# Finding the biaxial strain in the (001) plane that gives ScTaO4 (P2/c) a chosen volume per atom

The aim is to find the biaxial strain in the (001) plane that brings the volume per atom of ScTaO4 (P2/c) to 10.90 Å³ within 0.03 Å³. We calculate this with PET-MAD-S 1.6+D3(BJ) in UPET. We compute this quantity only at -4.5, -3, -1.5 and 0 %.

We start at 0 % and obtain 11.53 Å³. Because stretching a crystal usually gives it more volume and the present value is too high, we choose −3 % as the next setting. It gives 11.11 Å³. Drawing a straight line through the two latest results places the target at about −4.5 %. At the nearest setting, −4.5 %, we find 10.89 Å³. With this value inside the tolerance around the target of 10.90 Å³, the search concludes.